**Tuning the mean nearest-neighbour distance of YAgO2 (P6_3/mmc) by pressure**

Question: at which pressure does the mean nearest-neighbour distance of YAgO2 (P6_3/mmc) come to 2.0926 Å, within 0.0030 Å? I answer it with PBEsol calculations in the unnamed code. Only 0, 4, 8, 12 and 16 GPa can be computed, so I stay with those.

The first run, at 4 GPa, gives 2.0712 Å. So far the result is too low. I know that pressure usually brings the atoms closer together. That points to 0 GPa, and there I got 2.0906 Å. Done. 0 GPa gives 2.0906 Å, close enough to 2.0926 Å.